Searching crystals that contain cadmium for a given bulk modulus

Among 10 crystals that contain cadmium, we seek a bulk modulus of 52 GPa, allowing a deviation of 1 GPa. Calculations with Stillinger-Weber in LAMMPS proceed one candidate at a time. Previous calculations provide the mean nearest-neighbour distance of all candidates, and the following table summarizes them.

```
candidate            mean nearest-neighbour distance (Å)
Cd5Se2S3 (I-4m2)                                   2.558
CdHgTeSe (P3m1)                                    2.673
CdHg2Se3 (Imm2)                                    2.625
Cd10Hg2Te10SeS (P1)                                2.721
CdHg2Te2Se (P3m1)                                  2.715
ZnCd3TeSe2S (Amm2)                                 2.561
Zn3CdS4 (P-43m)                                    2.376
ZnCd6S7 (Cm)                                       2.473
Zn2Cd2TeSe3 (Fmm2)                                 2.540
ZnCdHg2S4 (P3m1)                                   2.453
```

The choice of the next candidate follows a trend seen in earlier results for crystals that contain cadmium: a larger mean nearest-neighbour distance mostly comes with a lower bulk modulus.

1. We begin with ZnCd3TeSe2S, which gives 58 GPa.
2. Since the result exceeds the target, the next candidate has a larger mean nearest-neighbour distance. We take CdHg2Se3 (2.625 Å) and find 52 GPa.

The crystal therefore satisfies the condition, and the search stops here.